# Searching crystals of space group P4/mmm for a given formation energy

Among 12 crystals of space group P4/mmm I want to find one with a formation energy of −1.9327 eV/atom, within 0.0800 eV/atom. The formation energy is computed with r2SCAN in VASP for one candidate after another. For every candidate the mean atomic mass is known in advance, as the following table shows.

\begin{tabular}{lr}
\hline
candidate & mean atomic mass (u) \\
\hline
CdPbS2 & 96 \\
GeSnTe2 & 112 \\
BaPd2Sb2 & 119 \\
ZrTaSi2 & 82 \\
La2GaBiBr3 & 114 \\
La2MgCdAg4 & 106 \\
Mg2ZrHfO6 & 41 \\
CdSnTeS & 98 \\
TiNb2Mo3 & 87 \\
TaSnPb2O6 & 81 \\
Pt2B & 134 \\
BaHfFe2O6 & 52 \\
\hline
\end{tabular}

Within crystals of space group P4/mmm, earlier results point to a trend: the mean atomic mass and the formation energy mostly increase together. I choose the next candidate with this in mind.

To begin, I calculate BaHfFe2O6 and obtain a formation energy of −2.2010 eV/atom. The value falls short, so I look for a higher mean atomic mass and pick TaSnPb2O6, at 81 u. Its result is −1.8964 eV/atom. The result lies within the tolerance of the target, which makes this the crystal I wanted.